Question: at which biaxial strain in the (0001) plane does the volume per atom of ScZn2Al3O8 (R-3m) reach 10.098 Å³, within 0.020 Å³? Calculations with rigid-ion Morse in LAMMPS 22 Jul 2025 are used to answer it. Only the following settings can be checked: -0.8, 0, +0.8 and +1.6 %.

A first calculation at 0 % returns 9.999 Å³. Current result: too low. It is known that stretching a crystal usually gives it more volume. That points to +0.8 %, which gives 10.106 Å³. Since this is within tolerance, the search ends after two runs.